**Screening films that contain oxygen by ionisation energy**

Which of the 16 films that contain oxygen has an ionisation energy of 5.019 eV, give or take 0.200 eV? I checked one candidate at a time with r2SCAN calculations in VASP 6.6.1. The table below collects the mean nearest-neighbour distance of the candidates from earlier calculations.

```
candidate         crystal structure    film  mean nearest-neighbour distance (Å)
HfTiO4(100)                   I-4m2   3.9 Å                               1.8942
CaSO4(100)                     Cmcm   7.0 Å                               1.6192
Y2O3(010)                      Pccn  12.1 Å                               2.1278
HfO2(100)                      C2/m  12.6 Å                               1.9712
V2Zn2O7(110)                   C2/m   5.0 Å                               1.7677
LiBO2(010)                   P2_1/c   8.7 Å                               1.4842
Ta2ZnO6(001)               P4_2/mnm  13.7 Å                               1.9203
LaSO(110)                      Cmce   8.1 Å                               2.1971
TiO2(001)                    P2_1/c   5.0 Å                               1.8179
KTlO(010)                      C2/m   7.2 Å                               2.3912
LaLuY2O6(010)                    Cm   5.5 Å                               2.1643
ZrHfO4(010)                    Pmmn   5.4 Å                               2.0630
ScAl2GaO6(10-10)              P-3m1   5.4 Å                               1.8493
NaSbO3(100)                    Pnma   5.5 Å                               1.9950
Nb2O5(010)                     Pmmn  19.5 Å                               1.8593
ZrO2(100)                  P4_2/nmc   5.4 Å                               2.0675
```

Among films that contain oxygen, a larger mean nearest-neighbour distance has mostly gone with a lower ionisation energy in earlier results. That steered which candidate I picked next.

NaSbO3(100) came first and gave 6.354 eV. With the result too high, LaSO(110) came next because of its larger mean nearest-neighbour distance (2.1971 Å). It gave 3.930 eV. The last two results, joined by a straight line, point to a mean nearest-neighbour distance of about 2.1063 Å. Among those left, Y2O3(010) is closest with 2.1278 Å. Its result was 4.216 eV. With the result too low, ZrHfO4(010) came next because of its smaller mean nearest-neighbour distance (2.0630 Å). It gave 4.942 eV. Since this is within the tolerance, this crystal is the answer, found after four runs.